Here the goal is an elastic constant C33 of 65.98 GPa, to within 10.00 GPa, among 12 crystals of space group I4/m. I did the calculations one by one with PET-OMat-S in UPET.

The table below lists the volume per atom of every candidate, as known from earlier calculations.

\begin{tabular}{lr}
\hline
candidate & volume per atom (Å³) \\
\hline
Pt4Mo & 15.5 \\
In2Te5 & 36.9 \\
Hf5S4 & 19.4 \\
Cu4W & 12.7 \\
ZrTi4N5 & 10.2 \\
In6Te2SeS12 & 27.7 \\
CrPt4 & 15.0 \\
Ag4TeS5 & 19.7 \\
Pt4W & 15.5 \\
CrPd4 & 15.0 \\
CrNi4 & 10.8 \\
Ba2CuWSe6 & 26.6 \\
\hline
\end{tabular}

Among crystals of space group I4/m, a larger volume per atom has mostly gone with a lower elastic constant C33 in earlier results. I relied on that when picking candidates.

1. The first run, on Pt4W, gives 353.41 GPa.
2. With the value too high, the next candidate is In6Te2SeS12, with a larger volume per atom (27.7 Å³). It yields 70.67 GPa.

That matches 65.98 GPa, so this is the crystal I was after, found in two runs.